**Finding the strain along [11-20] under uniaxial stress that gives ScVAlC (P-6m2) the wanted mean nearest-neighbour distance**

Task: find the strain along [11-20] under uniaxial stress at which the mean nearest-neighbour distance of ScVAlC (P-6m2) reaches 2.2853 Å, within 0.0010 Å. We answer this with PET-OMat-S calculations in UPET 0.3.1. Only the settings -3, -2, -1 and 0 % can be used for the runs.

The search starts at 0 %, with a result of 2.3130 Å. So far the result is too high. We use a known fact here: stretching a crystal usually moves its atoms apart. This points to -2 %, which gives 2.2947 Å. A straight line through the last two points crosses the target near -3.0 %. The closest setting we can run is -3 %. It gives 2.2858 Å. The result is within the tolerance. The search is done.

The table below lists all runs in the order in which they were made.

| strain (%) | mean nearest-neighbour distance (Å) |
|---|---|
| 0 | 2.3130 |
| -2 | 2.2947 |
| -3 | 2.2858 |